The question was at which biaxial strain in the (001) plane the transverse speed of sound of GaAlN2 (P4/mmm) reaches 5.648 km/s, within 0.020 km/s. It was answered by calculations with PBEsol in Quantum ESPRESSO 7.5. Only -2.4, -1.2, 0, +1.2 and +2.4 % are available as settings for these runs.

A value of 5.805 km/s was obtained from the first run, at -2.4 %. Since the first run already used an extreme setting and its value came out too high, the search could only continue in one direction. The next run was made at -1.2 %, which gave 5.731 km/s. A straight line through the last two results gives about +0.1 % for the target. The nearest available setting is 0 %, which gave 5.642 km/s. This lies within the tolerance, and the search was stopped after three runs.